At which biaxial strain in the (001) plane does the minimum direct gap of BaCl2 (Pnma) come to 4.45 eV, within 0.02 eV? This is determined with LDA in GPAW. The geometries were taken from an earlier relaxation with PBEsol. Calculations are available for -3.6, -2.4, -1.2 and 0 % only.

The search is started at 0 %, which gives 4.75 eV. Since the value at the extreme setting was already too high, the search is limited to the settings on one side. -2.4 % is tried next and gives 4.55 eV.

The target is estimated at about -3.6 % by a straight line through the last two points. A run at -3.6 %, the nearest available setting, gives 4.44 eV. The target is thus met within the tolerance after three runs.

All runs described above are listed below in the order in which they were made.

| strain (%) | minimum direct gap (eV) |
|---|---|
| 0 | 4.75 |
| -2.4 | 4.55 |
| -3.6 | 4.44 |